Using PET-OMat-S in UPET 0.3.1, we calculate the mean nearest-neighbour distance of 12 crystals of space group Amm2 one by one until a value of 2.1386 Å, within 0.0200 Å, is found. As a guide, the known values of the mean atomic mass are listed below for each candidate.

<table>
<tr><th>candidate</th><th>mean atomic mass (u)</th></tr>
<tr><td>Ti3Co2PtSi2Ge</td><td>65</td></tr>
<tr><td>TiTaNbCo9</td><td>71</td></tr>
<tr><td>Nb3Zn4W3</td><td>109</td></tr>
<tr><td>Zn2CdSnO4</td><td>53</td></tr>
<tr><td>ZrFe2WO8</td><td>43</td></tr>
<tr><td>AlGa3SbAsP2</td><td>62</td></tr>
<tr><td>ZrSnPb2O6</td><td>72</td></tr>
<tr><td>Ti3CoPt2Si2Ge</td><td>80</td></tr>
<tr><td>Co5RhW2</td><td>96</td></tr>
<tr><td>PdRuSi</td><td>79</td></tr>
<tr><td>Sc6Al3InN10</td><td>30</td></tr>
<tr><td>CdSn2Pb3Te3Se3</td><td>133</td></tr>
</table>

For crystals of space group Amm2, earlier results indicate that the mean nearest-neighbour distance is mostly larger when the mean atomic mass is higher. The search makes use of this.

For TiTaNbCo9, the first candidate, the mean nearest-neighbour distance comes out as 2.5363 Å. Because this is too high, the search moves to Sc6Al3InN10, a crystal with a lower mean atomic mass of 30 u. Its result is 2.1343 Å. This crystal matches the target of 2.1386 Å within the tolerance and is the one that was looked for.